Which of 9 crystals of the CsCl type has a maximum zone-centre phonon frequency without LO shift of 250.23 cm⁻¹, to within 4.00 cm⁻¹? To answer this, the maximum zone-centre phonon frequency without LO shift is calculated for individual candidates in turn, using LDA in GPAW 26.7.0. Values of the volume per atom from earlier calculations are available for all candidates and are tabulated below.

| candidate | volume per atom (Å³) |
|---|---|
| GaRh | 13.2 |
| InRh | 15.9 |
| NiCu | 10.5 |
| WMo | 15.2 |
| TiFe | 12.0 |
| GaCo | 11.3 |
| MnPd | 13.9 |
| AlRh | 12.9 |
| LuIr | 17.7 |

The selection relies on a trend seen in earlier results for crystals of the CsCl type: those with a larger volume per atom mostly have a lower maximum zone-centre phonon frequency without LO shift. A first calculation, for WMo, gives 184.43 cm⁻¹. To raise the result, the next crystal has a smaller volume per atom: TiFe, at 12.0 Å³. Its calculation gives 250.33 cm⁻¹. TiFe meets the target with 250.33 cm⁻¹, after two runs.